The question is which strain along [0001] under uniaxial stress brings the minimum direct gap of Bi2TeSe2 (R-3m) to 0.48 eV, within 0.01 eV. Each run uses rVV10 in Quantum ESPRESSO. Available settings for runs: 0, +1.2, +2.4 and +3.6 %, and none in between.

At +2.4 %, the result is 0.52 eV.
One run cannot tell which way lowers the value. A run at +3.6 % gives 0.57 eV.
On a straight line through the last two points, the target lies at about +1.4 %. A run at the nearest setting, +1.2 %, gives 0.48 eV.
That is close enough to 0.48 eV, within tolerance, so no further run is made.